Among 12 crystals that contain lithium, a crystal with a band gap of 0.91 eV, within 0.10 eV, is sought. Calculations with PBEsol in GPAW are carried out for one candidate after another. Values of the formation energy from earlier calculations are given below for all candidates.

| candidate | formation energy (eV/atom) |
|---|---|
| Li2AlGa2Sn (Cm) | -0.198 |
| LiAgPtSn (F-43m) | -0.438 |
| LiScSeS (P-6m2) | -1.536 |
| RbLiSe2 (P6_3/mmc) | -0.720 |
| LiAg2 (P2/m) | -0.135 |
| LiBePS4 (I-4) | -0.752 |
| LiAlTe2 (R3m) | -0.552 |
| NaLiTaNbS6 (R3) | -1.036 |
| LiBeSb (P4/nmm) | -0.234 |
| LiMg2Pt (Heusler) | -0.585 |
| Li3Zn (Fm-3m) | -0.069 |
| Li6HS2I (C2) | -1.034 |

A trend known from earlier results for crystals that contain lithium was used: a higher formation energy mostly goes with a smaller band gap.

The calculation for the first candidate, NaLiTaNbS6, yields 1.18 eV. With the result too high, LiBePS4 is taken next, as its formation energy of -0.752 eV/atom is higher. It gives 2.58 eV. For LiBePS4, the value moves away from the target, which shows that the formation energy is not the only factor. The search is continued nonetheless. Since the value is too high, a candidate with a higher formation energy is chosen. Li3Zn (-0.069 eV/atom) gives 0.00 eV. A straight line through the last two results puts the target at a formation energy of about -0.310 eV/atom. Of the remaining candidates, LiBeSb comes closest with -0.234 eV/atom, and it gives 0.63 eV. A crystal with a lower formation energy is required, as the last value is too low. LiAgPtSn, whose formation energy is -0.438 eV/atom, yields 0.00 eV. Against expectation, LiAgPtSn gives a value further from the target. The formation energy thus does not account for everything, and further candidates are calculated. With the result too low, RbLiSe2 is taken next, as its formation energy of -0.720 eV/atom is lower. It gives 0.88 eV. The target 0.91 eV is thereby met, so this crystal was taken as the one looked for.